This entry records a search for the biaxial strain in the (0001) plane at which Hf2SN2 (P6_3/mmc) has a volume per atom of 14.01 Å³, to within 0.04 Å³. All runs use PET-OMat-S in UPET. Only the settings -4.5, -3, -1.5 and 0 % were available for the calculations.

A first calculation was made at 0 %. It gave 14.26 Å³. Since the value so far is too high and stretching a crystal usually gives it more volume, the search continued with -1.5 %. This run gave 13.98 Å³.

The result agrees with the target of 14.01 Å³ within the tolerance, so no further runs are needed. The search took two runs. Exactly 14.01 Å³ would correspond to approximately -1.34 %, by interpolation between the runs.